## Screening films that contain oxygen by electron affinity

We look for an electron affinity of 5.441 eV, within 0.100 eV, among 12 films that contain oxygen. The candidates are calculated one after the other with LDA, run in VASP. Before these calculations, each structure had been relaxed with PBE.

Earlier calculations provide a useful starting point. The table lists the band gap of every candidate.

| candidate | crystal structure | film | band gap (eV) |
|---|---|---|---|
| ScInCdO4(11-20) | R3m | 8.7 Å | 1.360 |
| AlGaO3(0001) | R-3 | 17.9 Å | 3.500 |
| ScAlO3(11-20) | R3c | 5.1 Å | 3.753 |
| SnSiO4(110) | C222_1 | 15.8 Å | 2.406 |
| LaNbO4(001) | I4_1/a | 11.7 Å | 3.789 |
| ZrGeO4(001) | I4_1/a | 10.7 Å | 3.531 |
| SiO2(010) | Cc | 13.2 Å | 1.509 |
| ZnSnO3(0001) | R-3 | 4.8 Å | 2.329 |
| ZrSO(100) | P4/nmm | 19.9 Å | 0.998 |
| LiNbO3(10-11) | – | 9 Å, O at the surface | 3.551 |
| Ga2O3(001) | C2/m | 11.4 Å | 0.906 |
| Li2Nb2SeO5(10-11) | – | 9 Å, Se at the surface | 2.022 |

We can make use of earlier results for films that contain oxygen. In those, the band gap and the electron affinity mostly move in opposite directions, so a larger band gap points to a smaller electron affinity.

We begin with ZrGeO4(001). Its electron affinity comes out as 4.308 eV.

The value is below the target. We therefore choose ZnSnO3(0001), which has a smaller band gap of 2.329 eV, and obtain 4.796 eV.

The result falls short of the target. So we look for a smaller band gap and take SiO2(010), with 1.509 eV. Its result is 5.376 eV.

That value is near enough to the target, and we stop here with this crystal.